Sought: the pressure that gives Mg3Al2O6 (R3m) a lattice parameter a of 3.1453 Å, within 0.0040 Å. All runs were made with SevenNet-l3i5 in SevenNet. No settings other than 0, 4, 8 and 12 GPa were considered in the calculations.

A first run is made at 0 GPa. It gives 3.1698 Å.

The next run used 8 GPa, which gave 3.1210 Å. This setting was chosen on the side indicated by physics, since pressure usually shortens the lattice parameters and the preceding value was too high.

A straight line through the last two runs reaches the target at about 4.0 GPa. The nearest available setting is 4 GPa, which gives 3.1443 Å.

This value lies within the tolerance, so the search was concluded after three runs.